The task is to find, among 10 films that contain arsenic, a crystal whose ionisation energy is 7.3 eV to within 0.1 eV. I run PBE+D3 calculations in CP2K 2026.2 for one candidate after another. The geometries were fixed in advance by a relaxation with PBEsol, and these calculations used them as they were.

The following table lists the band gap for every candidate, as known from earlier calculations.

| candidate | crystal structure | film | band gap (eV) |
|---|---|---|---|
| AlInAsP(11-20) | P3m1 | 8.1 Å | 1.5 |
| Si6As2N4O3(010) | – | 8 Å, As at the surface | 0.8 |
| Cd2Ge2As3N(110) | – | 8 Å, N at the surface | 0.6 |
| CdAs(010) | Pbca | 7.8 Å | 0.7 |
| AlGaInAs3(010) | Imm2 | 8.2 Å | 1.0 |
| Al2SbAs(11-20) | P3m1 | 10.4 Å | 1.1 |
| Cd2Ge2As3P(110) | – | 8 Å, P at the surface | 0.7 |
| AlGa2As3(11-20) | P3m1 | 8.0 Å | 1.0 |
| Cd2As2O7(110) | C2/m | 16.4 Å | 1.9 |
| Al2AsP(11-20) | R3m | 17.7 Å | 1.0 |

Among films that contain arsenic, a larger band gap mostly goes with a higher ionisation energy, as earlier results show. This tells me which candidate to try.

I start with Si6As2N4O3(010), whose ionisation energy comes out as 4.8 eV.

To bring the value up, I go to a crystal with a larger band gap: Cd2As2O7(110) (1.9 eV). It gives 7.3 eV.

This crystal meets the requirement, so no further candidates need to be checked.